### A target elastic constant C12 among crystals that contain barium

Among 16 crystals that contain barium, we look for one with an elastic constant C12 of 72.0 GPa, to within 3.0 GPa. Each candidate is calculated in turn with MACE-MPA-0, using MACE.

Earlier calculations give the mean nearest-neighbour distance of each candidate, as listed below.

\begin{tabular}{lrr}
\hline
candidate & structure & mean nearest-neighbour distance (Å) \\
\hline
Ba4PbO5 & I4/m & 2.731 \\
BaSrSnPbO6 & P3m1 & 2.211 \\
BaSO4 & F-43m & 1.755 \\
Ba2TaSbO6 & P4/mmm & 2.244 \\
BaTe & rock salt & 3.541 \\
BaMg2Sb2 & P-3m1 & 3.026 \\
Ba3ZrSn2O9 & P-3m1 & 2.265 \\
BaGaNi2Si & I4mm & 2.541 \\
Ba2TaIrO6 & P4/mmm & 2.188 \\
Ba2FeBiO6 & Fm-3m & 2.244 \\
BaBe2As2 & I4/mmm & 2.566 \\
Ba2HfSi2O8 & P4bm & 1.838 \\
Ba2Mg & I4/mcm & 3.803 \\
BaICl & half-Heusler & 3.429 \\
BaZn2AsP & P3m1 & 2.665 \\
Ba2ScNbSe6 & Fm-3m & 2.801 \\
\hline
\end{tabular}

In earlier results for crystals that contain barium, the mean nearest-neighbour distance and the elastic constant C12 mostly move in opposite directions: a larger mean nearest-neighbour distance tends to come with a lower elastic constant C12. This informs which candidate we take.

We start with Ba4PbO5, which gives 46.0 GPa.

That is too low, so we turn to a crystal with a smaller mean nearest-neighbour distance: Ba2TaSbO6, whose mean nearest-neighbour distance is 2.244 Å. It gives 62.1 GPa.

If we draw a straight line through the last two results, the target falls at a mean nearest-neighbour distance of roughly 1.945 Å. The closest candidate left is Ba2HfSi2O8, at 1.838 Å, which yields 72.8 GPa.

This is the crystal we were looking for, and the search ends here.